The biaxial strain in the (001) plane at which Co3Ni2Si10 (Immm) attains a strain normal to the plane of 2.15 %, within 0.20 %, is sought through calculations with PBEsol in VASP. Results are available solely for -3, -1.5, +1.5 and +3 %.

A first calculation at +1.5 % yields -1.18 %.

The value so far is too low. Since a crystal that is stretched in a plane usually gets thinner across it, the next run uses -1.5 %, which gives 1.13 %.

A straight line through the last two runs reaches the target at about -2.8 %, and the nearest available setting, -3 %, gives 2.29 %.

The target of 2.15 % is thus met within the tolerance.